# Finding the pressure that gives Sr2ZrHfO6 (Fm-3m) a chosen volume per atom

Using GPAW with PBEsol, we search for the pressure giving Sr2ZrHfO6 (Fm-3m) a volume per atom of 13.6 Å³, within 0.1 Å³. Any run has to use one of 0, 5, 10 and 15 GPa.

First, at 0 GPa: 14.0 Å³. Next comes 5 GPa, chosen because pressure lowers the volume per atom and the value so far is too high. This run gives 13.6 Å³. That is close enough to the target of 13.6 Å³, and the search stops here.